# The biaxial strain in the (10-10) plane that gives InN (wurtzite) a chosen maximum zone-centre phonon frequency without LO shift

The search varies the biaxial strain in the (10-10) plane until the maximum zone-centre phonon frequency without LO shift of InN (wurtzite) matches 558.83 cm⁻¹ within 1.00 cm⁻¹, using PET-OMat-S in UPET. Only the settings -3, -2, -1 and 0 % are available for this search.

The search begins at -1 %, which yields 547.63 cm⁻¹. This is below the target. One run does not show which way to move, so a second run follows at -3 %. It gives 562.55 cm⁻¹. The target lies between the results at -3 % and -1 %, so the next run uses -2 %, which lies between them. It gives 556.14 cm⁻¹. Between the neighbouring settings -3 % and -2 % the result passes 558.83 cm⁻¹, yet neither setting reaches the tolerance. The search reports -2 % as the closest, with 556.14 cm⁻¹, and estimates from a straight line that the target lies at about -2.4 %.

The runs above are summarized in the next table, in the order in which they took place.

```json
[
  {"strain (%)": -1, "max. phonon at Γ, no LO shift (cm⁻¹)": 547.63},
  {"strain (%)": -3, "max. phonon at Γ, no LO shift (cm⁻¹)": 562.55},
  {"strain (%)": -2, "max. phonon at Γ, no LO shift (cm⁻¹)": 556.14}
]
```